Which of 10 crystals that contain ruthenium has a density of 17.783 g/cm³, within 0.200 g/cm³? We calculated the density with PBEsol in CP2K 2026.2, one candidate at a time. The candidates and their previously known mean atomic mass are as follows.

```
candidate  structure  mean atomic mass (u)
RhRu         WC type                 102.0
PtRuSiGe        P2_1                  99.2
RuSi       NiAs type                  64.6
NbRuMo2        F-43m                  96.5
Al5Cu2Ru3       P2/m                  56.5
IrRu           P-3m1                 146.6
Cu4Ru           R-3m                  71.1
RuWO4           Cmmm                  58.2
RuWN2           P3m1                  78.2
Al3Ru2      P6_3/mmc                  56.6
```

The choice of candidates was guided by earlier results for crystals that contain ruthenium, in which a higher mean atomic mass mostly goes with a higher density.

The search started with RhRu, whose density comes out as 12.460 g/cm³. As the result falls short of the target, we turned to a crystal with a higher mean atomic mass, namely IrRu (146.6 u), which yields 17.762 g/cm³. This crystal thus satisfies the target of 17.783 g/cm³ within the tolerance and is the one sought.